Aim: to find the biaxial strain in the (0001) plane at which the strain normal to the plane of AlBN2 (R3m) reaches −0.581 %, within 0.060 %. Method: SevenNet-0 calculations in SevenNet. Calculations can be carried out at the following settings only: -1.6, -0.8, +0.8 and +1.6 %.

Run 1, at −1.6 %, gives 0.622 %. The current result is too high. It is known that a crystal that is stretched in a plane usually gets thinner across it, so the search moves to −0.8 %, where the value is 0.306 %. Drawing a straight line through the two latest results puts the target near +1.45 %, so the next run is at +1.6 %. It gives −0.590 %. With this result inside the tolerance, the search is concluded.